HfW3O8 (C2/m): setting the formation energy by share of W replaced by Ta

The goal is the share of W replaced by Ta at which HfW3O8 (C2/m) has a formation energy of -2.27 eV/atom, to within 0.03 eV/atom. Runs use PBEsol in VASP 6.6.1. Only the settings 0, 33.3, 66.7 and 100 % are available for runs.

A first run at 33.3 % yields -2.46 eV/atom. Too low, but one run alone gives no direction. A second run at 100 % gives -2.87 eV/atom. The last two runs, joined by a straight line, point to about 2 %. The closest setting we can use is 0 %, giving -2.27 eV/atom. This meets the target of -2.27 eV/atom within tolerance, and the search ends after three runs in total.

The runs discussed on this page are summarised in the table below, in the order they were made.

```
share replaced (%),formation energy (eV/atom)
33.3,-2.46
100,-2.87
0,-2.27
```